This run series determines the biaxial strain in the (001) plane at which the density of BP (zinc blende) reaches 2.92 g/cm³, within 0.01 g/cm³. Each run is a PET-OMat-S calculation in UPET. Only the settings 0, +0.75, +1.5 and +2.25 % are available for runs.

At 0 %, the first run gives 2.95 g/cm³.

The current value is too high. It is known that stretching a crystal usually lowers its density. The search therefore moves to +0.75 %, which gives 2.92 g/cm³. The result matches the target of 2.92 g/cm³ within the tolerance. No further runs are needed.